Search for a mean nearest-neighbour distance target among crystals that contain carbon

Target: mean nearest-neighbour distance = 1.4262 Å ± 0.0300 Å. Candidates: 9 crystals that contain carbon. Method: r2SCAN in GPAW, one candidate per run.

The following table gives the known mean atomic mass of all candidates.

```
candidate          mean atomic mass (u)
TiNbCN (R3m)                         42
NbC (P6_3/mmc)                       52
Ge7Sn3C2 (Cm)                        74
ZrHf2C3 (P2_1/m)                     81
CO2 (P6_222)                         15
TaV2CN2 (Amm2)                       54
TaMoSiC (R3m)                        79
TiCO4 (F-43m)                        21
Hf4Nb2CN5 (P-3m1)                    82
```

Earlier results for crystals that contain carbon show that those with a higher mean atomic mass mostly have a larger mean nearest-neighbour distance. This guides the choice of the next candidate.

Calculation begins with TaV2CN2, which gives 2.1238 Å.

The value is above the target, which calls for a lower mean atomic mass. TiCO4, at 21 u, gives 1.4431 Å.

This is the crystal sought. The search is complete after two runs.